We determine the strain along [010] under uniaxial stress at which the volume per atom of SiGe (Pm) reaches 22.30 Å³, within 0.02 Å³, using PBE calculations in GPAW 26.7.0. Calculations are available only at -1.6, -0.8, 0, +0.8 and +1.6 %.

At +0.8 %, the first calculation yields 22.17 Å³. It is known that stretching a crystal usually gives it more volume. As the result was too low, the search moved to +1.6 % and obtained 22.29 Å³. This result lies within the tolerance, which ends the search after two runs.